To identify a crystal with a longitudinal speed of sound of 4.6 km/s (tolerance 0.1 km/s) among 12 crystals that contain magnesium, PET-OMat-S calculations were run in UPET for one candidate at a time. The volume per atom of each candidate, known from earlier calculations, is listed below.

```
candidate     structure  volume per atom (Å³)
MgSiSbAs            P-4                27.196
MgPbS2           P4/mmm                23.164
MgHgTeSe           P3m1                31.913
MgHg4SeS4           R3m                26.905
Mg3Hg2Se3S2         R3m                26.907
Mg3H2Cl4         I4/mmm                22.363
MgPbAsP      I2_12_12_1                28.603
MgZn2Cd2S5          R3m                23.099
Mg6Te4SeS            Cm                24.198
Mg3Zn3Cd2S8        Cmm2                22.681
MgCd3Cu2O6         P31m                14.402
Mg3Zn3In4N8          C2                14.226
```

For crystals that contain magnesium, previous results indicated that a larger volume per atom was mostly accompanied by a lower longitudinal speed of sound. This trend was used to choose the next candidate.

Starting with Mg3Zn3Cd2S8, we obtained 5.1 km/s.

The value was above the target. A crystal with a larger volume per atom, Mg3Hg2Se3S2 at 26.907 Å³, was calculated next and yielded 3.8 km/s.

Fitting a straight line to the last two points gave a volume per atom of roughly 24.306 Å³ for the target. The candidate nearest to this, Mg6Te4SeS (24.198 Å³), gave 4.6 km/s.

This crystal was therefore the one sought, and the search ended.